Goal: find the biaxial strain in the (001) plane at which Ge2N2O (Cmc2_1) has a band gap of 2.23 eV, within 0.01 eV. We use PW91 calculations in SIESTA. The structures used here come from an earlier relaxation with PBE. The data set covers 0, +0.5, +1 and +1.5 % and no other settings.

The first run, at +0.5 %, gives 2.36 eV. This is above the target, and the direction is not yet known. The next run is at 0 % and gives 2.43 eV.

Drawing a straight line through the last two results puts the target near +1.43 %. The closest setting we can use is +1.5 %. The result is 2.23 eV. This is close enough to 2.23 eV. The search is complete.